At which biaxial strain in the (001) plane does the in-plane stress of ZnGa2Se4 (I-4) reach 0.6 GPa, within 0.1 GPa? We answer this with r2SCAN calculations in GPAW 26.7.0. The available runs cover -2, -1, +1 and +2 %, and no other settings.

The first run, at -1 %, gives -0.7 GPa. We move to +2 %, since the value so far is too low and more stretching needs more tensile stress. This run gives 1.2 GPa. A linear estimate based on the last two runs points to about +1.1 %. We take the nearest available setting, +1 %, which gives 0.6 GPa. We are within the tolerance now, so the search stops here after three runs.